The aim is to find the pressure that brings the minimum direct gap of BaSrZr2O6 (P4/mmm) to 3.908 eV, within 0.004 eV. Each run is an r2SCAN calculation in VASP. For reference, the available settings are 0, 1.5, 3, 4.5 and 6 GPa, and no others.

The search starts at 0 GPa, with a result of 3.844 eV. Since the first run already used the outermost setting and fell short, only one side of the range is left to try. With 1.5 GPa, the value comes out at 3.867 eV. A straight line through the last two runs reaches the target at about 4.2 GPa. The nearest available setting is 4.5 GPa, which gives 3.910 eV. This falls within the tolerance, so the search is complete.